We look for the pressure at which the minimum optical phonon frequency of FeSi (P2_13) reaches 216.70 cm⁻¹ within 0.80 cm⁻¹, and answer this with PBE calculations in GPAW. The available settings are 0, 4, 8, 12 and 16 GPa, and no others.

We start at 0 GPa and obtain 205.92 cm⁻¹. A first result below the target at the outermost setting leaves only one direction open. The search therefore turns to 8 GPa and finds 214.38 cm⁻¹.

A straight line through the last two runs reaches the target at about 10.2 GPa. The nearest available setting is 12 GPa, and it gives 218.31 cm⁻¹. The search ends without a match. Between 8 GPa and 12 GPa the results pass 216.70 cm⁻¹, but neither is close enough. The best of them is 12 GPa, which gives 218.31 cm⁻¹. Interpolating linearly between the two results gives roughly 10.4 GPa for the target.